We look for the strain along [0001] under uniaxial stress that brings the volume per atom of Li (R-3m) to 21.141 Å³ within 0.020 Å³, using MEAM in LAMMPS. Only -1, 0, +1 and +2 % are available as settings for the runs.

We begin with 0 %. The result is 21.256 Å³. We know that stretching a crystal usually gives it more volume. With the current value too high, this points to -1 %, which yields 21.135 Å³. The result meets the target 21.141 Å³ within the tolerance, and we stop here after two runs.